## Finding the biaxial strain in the (0001) plane at which ScInPN (P3m1) reaches a target minimum direct gap

The question is at which biaxial strain in the (0001) plane the minimum direct gap of ScInPN (P3m1) reaches 1.18 eV, within 0.02 eV. We answer it with PBE calculations in CP2K. Only 0, +0.75, +1.5 and +2.25 % are possible settings for a run here.

We start at +2.25 % and get 1.30 eV.

The first run used an end of the available range and gave a value above the target. Only settings on one side remain, so +1.5 % is run next. It gives 1.18 eV. That is within the tolerance, so the search stops here.